Search over biaxial strain in the (0001) plane for a target volume per atom of CsMnI3 (P6_3/mmc)

At which biaxial strain in the (0001) plane does the volume per atom of CsMnI3 (P6_3/mmc) reach 43.5 Å³, within 0.1 Å³? Calculations with MACE-MPA-0 in MACE 0.3.16 answer this. The available settings are limited to 0, +1, +2 and +3 %.

The first run is at +2 % and gives 44.2 Å³. So far the value is too high. It is known that stretching a crystal usually gives it more volume. This points to +1 % as the next setting. The result is 43.5 Å³. This lies within the tolerance. The search ends after two runs.